An ionisation energy of 8.326 eV, within 0.100 eV, is wanted from one of 9 films with (110) faces. Calculations with HSE06 in the unnamed plane-wave code test the candidates one after another. From earlier calculations, the candidates have these mean nearest-neighbour distances:

| candidate | crystal structure | film | mean nearest-neighbour distance (Å) |
|---|---|---|---|
| CdSiP2(110) | I-42d | 14.0 Å | 2.306 |
| HfO2(110) | Pca2_1 | 10.9 Å | 2.040 |
| LaNbO4(110) | C2/c | 9.8 Å | 1.935 |
| Ti3Pb2O8(110) | C2/m | 16.0 Å | 1.947 |
| ZnMoO4(110) | P2/c | 10.8 Å | 1.809 |
| La2SeNF(110) | C2/m | 15.1 Å | 2.452 |
| Bi2SeO6(110) | Ccce | 8.0 Å | 1.873 |
| HfCu2Se3(110) | C2/m | 7.5 Å | 2.393 |
| Ba3ZnN2O(110) | P4/mmm | 5.7 Å | 2.232 |

A guide for films with (110) faces: when the mean nearest-neighbour distance is larger, the ionisation energy is mostly lower. Earlier results show this.

Starting with Ti3Pb2O8(110), we obtain 5.994 eV. The value is too low. Next comes ZnMoO4(110), whose mean nearest-neighbour distance is smaller, at 1.809 Å. It gives 9.194 eV. With a straight line through the last two results, we expect the target near a mean nearest-neighbour distance of 1.846 Å. We take Bi2SeO6(110) (1.873 Å) and get 7.493 eV. No crystal was found. Judging by the results and the search rule, the wanted mean nearest-neighbour distance lies between 1.809 Å and 1.873 Å. Every untried candidate falls outside this window. The nearest value came from Bi2SeO6(110), with 7.493 eV.